Steering the change in volume per atom of Mg3ZnO4 (Pm-3m) with the pressure

The change in volume per atom of Mg3ZnO4 (Pm-3m) should come to -2.992 %, within 0.300 %. The question is which pressure achieves this, and SevenNet-0 calculations in SevenNet settle it. The calculations could be run only at 5, 10, 15 and 20 GPa.

At 15 GPa, the first calculation yields -7.969 %. The value is too low. One run cannot tell us the direction, so we try 20 GPa next. The result is -9.861 %. Following a straight line through the last two points leads to about 1.8 GPa. The nearest setting on offer is 5 GPa, and it yields -3.124 %. This result is close enough to the target of -2.992 %. The search is over after three runs.